# Which of the crystals that contain carbon comes closest to the wanted density

The goal is a density of 5.8 g/cm³, within 0.3 g/cm³, among 12 crystals that contain carbon. The candidates are calculated one by one with PBE in VASP 6.6.1. For guidance, the table below gives the known mean atomic mass of each candidate.

```
candidate            mean atomic mass (u)
Si6C (R-3)                             26
Ta2AlC2N (P4/mmm)                      71
BaC3 (P6/mmm)                          43
Y2C5 (F-43m)                           34
Hf3SiC (P6_3/mmc)                     115
CdC4 (Im-3m)                           32
Si3C2 (I4/mmm)                         22
Sn2C (I4/mcm)                          83
Ba2C (P6mm)                            96
MnC6 (P6/mmm)                          18
Sn2C (antifluorite)                    83
B6C (Fm-3m)                            11
```

Among crystals that contain carbon, a higher mean atomic mass has mostly gone together with a higher density in earlier results. We use this to choose the next candidate.

1. Starting with Si6C, the density is 2.5 g/cm³.
2. Below target. The next choice is Sn2C (I4/mcm), with a higher mean atomic mass of 83 u. Its result is 7.0 g/cm³.
3. The linear estimate from the last two results is a mean atomic mass of about 68 u, so we take Ta2AlC2N, whose mean atomic mass of 71 u is nearest among those left. It gives 9.6 g/cm³.
4. With Ta2AlC2N the value moved the wrong way, so factors other than the mean atomic mass must play a part. The search goes on. Because the result is too high, we choose Y2C5 next, whose mean atomic mass of 34 u is lower. Its value is 3.9 g/cm³.
5. Drawing a straight line through the two latest results suggests a mean atomic mass of roughly 46 u. The closest remaining crystal is BaC3, at 43 u, which yields 5.7 g/cm³.

Since the result agrees with the target value, 5.8 g/cm³, within the tolerance, this is the crystal we wanted.